**Finding the pressure at which SnSiO4 (R-3m) reaches a target volume per atom**

For SnSiO4 (R-3m), we look for the pressure that brings the volume per atom to 22.12 Å³, within 0.08 Å³. The runs are done with rigid-ion Morse in LAMMPS 22 Jul 2025. Runs can only be done at 0, 2, 4 and 8 GPa. Nothing in between is available.

A first run at 0 GPa gives a value of 22.52 Å³. The value so far is too high. Since pressure lowers the volume per atom, the next run moves to 2 GPa, which gives 22.08 Å³. That is close enough to the target of 22.12 Å³, so the search stops here after two runs. Between the runs, interpolation gives about 1.82 GPa as the point of exactly 22.12 Å³.